The task is to find, among 10 crystals of four elements, a crystal whose effective electron mass is 0.49 mₑ to within 0.02 mₑ. Each candidate is calculated in turn with r2SCAN+D3(BJ)-ATM, using the unnamed code. The following table shows the band gap for each candidate, as obtained in earlier calculations.

| candidate | band gap (eV) |
|---|---|
| Si2GeSnO8 (Pm) | 3.272 |
| K4CdAsP (R3m) | 1.106 |
| MgZnSnO4 (Imma) | 1.595 |
| Cs4GeSnCl12 (R-3m) | 2.791 |
| Ga2Cu2Se3S (C2) | 0.792 |
| LaY3Al4O12 (Im-3m) | 3.562 |
| Si4GeSnO12 (C2) | 4.480 |
| MgZnAl4O8 (F-43m) | 5.323 |
| Li3Al2GaO6 (C2/m) | 6.238 |
| YAlGaN3 (Cc) | 2.731 |

Since earlier results for crystals of four elements show that those with a larger band gap mostly have a larger effective electron mass, we let the band gap guide our choice.

The first candidate is K4CdAsP, and the calculation gives 0.27 mₑ.

Because the value is below the target, we look for a larger band gap and take Si2GeSnO8 (3.272 eV). Its result is 0.36 mₑ.

That falls short of the target, so we move to Si4GeSnO12, which has a larger band gap of 4.480 eV. The calculation gives 0.75 mₑ.

From the last two results, a linear estimate gives a band gap of roughly 3.675 eV. Among the candidates left, LaY3Al4O12 is nearest with 3.562 eV. The result is 0.49 mₑ.

This matches the target of 0.49 mₑ, so the search stops after four runs.